Which strain along [100] under uniaxial stress brings the volume per atom of EuGd2O3 (Imm2) to 19.95 Å³, within 0.01 Å³? Calculations with MACE-MPA-0, done in MACE 0.3.16, settle this. The choice of setting is limited to 0, +1.5, +3 and +4.5 %.

First run at +4.5 %. Result: 20.13 Å³. The value is too high. We know that stretching a crystal usually gives it more volume. So we move to +3 %. The result is 20.05 Å³. Drawing a straight line through the last two results points to about +1.1 %. The next run is at +1.5 %, the nearest possible. It gives 19.95 Å³. This lies within the tolerance. The search is complete after three runs.